# Adjusting share of Se replaced by Te to reach a set density of states near the Fermi level for Ta2W2Se5S3 (P3m1)

Aim: find the share of Se replaced by Te at which Ta2W2Se5S3 (P3m1) has a density of states near the Fermi level of 0.365 states/eV per atom, within 0.007 states/eV per atom. Calculations with LDA in SIESTA. Geometries come from an earlier relaxation with rVV10. Settings that can be run are limited to 0, 20, 60, 80 and 100 %.

Initial setting 80 %. Result: 0.493 states/eV per atom. The value is above the target, and the direction is not yet known. Second run at 60 % gives 0.484 states/eV per atom. Right direction, too short a step. Run at 20 %: 0.420 states/eV per atom. Not yet far enough. Continuing in the same direction to 0 % gives 0.369 states/eV per atom. The target was 0.365 states/eV per atom, and this result is within tolerance. Done.